Our aim was to locate the strain along [100] under uniaxial stress at which TiSi (Cmmm) has a mean nearest-neighbour distance of 2.664 Å, allowing a deviation of 0.002 Å, and we did this through a series of PBE calculations in the unnamed code. The calculations could only be carried out at -2, -1, 0, +1 and +2 %, so the answer has to be read from these settings.

Our starting point was +1 %, where the calculation gave 2.652 Å. The value obtained so far was too low, and since stretching a crystal usually moves its atoms apart, the search moved to +2 %, which gave 2.663 Å. That is close enough to the target of 2.664 Å, and no further runs were needed.